At which strain along [001] under uniaxial stress does the transverse strain of LaMg (CsCl type) reach 0.56 %, within 0.08 %? Calculations with r2SCAN in the unnamed code answer this. Each candidate setting must come from this list: -2, -1, +1 and +2 %.

At +1 %, the calculation returns −0.38 %. The value so far is too low. Since a crystal that is stretched in one direction usually shrinks across it, the next run moves to −2 %, which gives 0.78 %.

Fitting a straight line to the last two runs, we expect the target at about −1.4 %. The run at −1 %, the nearest setting, returns 0.38 %. Between −2 % and −1 %, which are adjacent settings, the result passes through 0.56 % somewhere, but neither setting lands close enough. −1 % gets nearest, at 0.38 %. A straight-line estimate places the crossing at about −1.5 %.

For reference, the table gathers all of these runs in the order they happened.

| strain (%) | transverse strain (%) |
|---|---|
| 1 | −0.38 |
| −2 | 0.78 |
| −1 | 0.38 |